**Candidates with a given maximum zone-centre phonon frequency without LO shift from crystals that contain scandium**

Among 10 crystals that contain scandium, one with a maximum zone-centre phonon frequency without LO shift within 20.0 cm⁻¹ of 644.1 cm⁻¹ is sought. Calculations with r2SCAN in VASP are run for one candidate at a time.

Each candidate's volume per atom comes from earlier calculations and is shown in the following table.

```
candidate,structure,volume per atom (Å³)
ScNiAs,half-Heusler,16.3
ScAu2,I4/mmm,18.4
Y2ScGaN4,P4mm,12.9
YScIn2N4,P2/m,12.9
Sc2AlN3,Immm,10.5
ScAlO3,R3c,9.8
ScAl2GaN4,P3m1,11.6
Sc3C2F,P-3m1,13.2
ScIr3,Cu3Au type,15.1
YSc2BN4,Pmmm,11.0
```

The choice of candidates follows a pattern seen in earlier results for crystals that contain scandium: a larger volume per atom mostly comes with a lower maximum zone-centre phonon frequency without LO shift. The search begins with ScIr3, which gives 261.0 cm⁻¹. That is too low, so a crystal with a smaller volume per atom comes next: Sc2AlN3, with 10.5 Å³. It gives 639.2 cm⁻¹. Sc2AlN3 meets the target with 639.2 cm⁻¹, close enough to 644.1 cm⁻¹, after two runs.